**Finding the pressure at which VB2 (P6/mmm) reaches a target density**

For VB2 (P6/mmm), which pressure brings the density to 5.40 g/cm³? We accept a result within 0.01 g/cm³. Calculations are done with PBEsol, using Quantum ESPRESSO. Runs are possible only at 0, 5, 10 and 15 GPa.

First run: 0 GPa. Result: 5.24 g/cm³. The value so far is too low. Since pressure raises the density, the next setting is 5 GPa. It gives 5.33 g/cm³. A straight line through the last two runs reaches the target at about 8.9 GPa. The nearest available setting is 10 GPa. It gives 5.41 g/cm³. This meets the target of 5.40 g/cm³. The search took three runs.